## Which biaxial strain in the (001) plane gives Nb2O5 (C2/m) the effective electron mass we want

So for Nb2O5 (C2/m), we're looking for the biaxial strain in the (001) plane where the effective electron mass comes out at 0.772 mₑ, within 0.009 mₑ. The runs are HSE06, done in the unnamed plane-wave code. Runs are possible at -3.6, -2.4, -1.2 and 0 %. That's the full list.

First run: 0 %. Result: 0.662 mₑ. The first run used the extreme setting. Its value came out too low. That leaves one direction. We try −1.2 % and get 0.699 mₑ. A linear estimate from the last two runs says about −3.6 %. Closest available is −3.6 %. It gives 0.851 mₑ. Draw a straight line through the last two runs. It hits the target at about −2.4 %. The nearest setting we can use is −2.4 %. There we get 0.774 mₑ. Close enough to 0.772 mₑ. We can stop.